### Search among crystals that contain strontium for a crystal with a set effective electron mass

The question addressed is which of 12 crystals that contain strontium has an effective electron mass of 0.20 mₑ, within 0.01 mₑ. The effective electron mass is calculated one candidate at a time with MS2 in VASP. The crystal structures had been relaxed with r2SCAN before these calculations were made.

The following table lists the band gap of the candidates, taken from earlier calculations.

| candidate | structure | band gap (eV) |
|---|---|---|
| Sr2HfPbO6 | Fm-3m | 2.897 |
| Sr2HfSnO6 | P4/mbm | 3.367 |
| BaSrHf2O6 | Imm2 | 4.083 |
| BaSrTi2O6 | P4/mmm | 2.168 |
| Sr2Sn | Pnma | 0.359 |
| Sr2Si | Pnma | 0.647 |
| SrCaZr2O6 | Cmmm | 3.589 |
| BaSrHf2O6 | P4/mmm | 3.889 |
| Sr2ZrPbO6 | Fm-3m | 3.010 |
| Sr2Ge | Pnma | 0.554 |
| BaSrZr2O6 | P4/mmm | 3.543 |
| Sr2Al3Ge3PbH3 | R3 | 0.583 |

Earlier results for crystals that contain strontium show that those with a larger band gap mostly have a larger effective electron mass. This trend is used to guide the choice of candidates. A first calculation was made for BaSrTi2O6, giving 0.61 mₑ. The last result lies above the target, which points to a crystal with a smaller band gap. Sr2Sn, at 0.359 eV, produces 0.21 mₑ. The target of 0.20 mₑ is met by this crystal, so the search is ended here.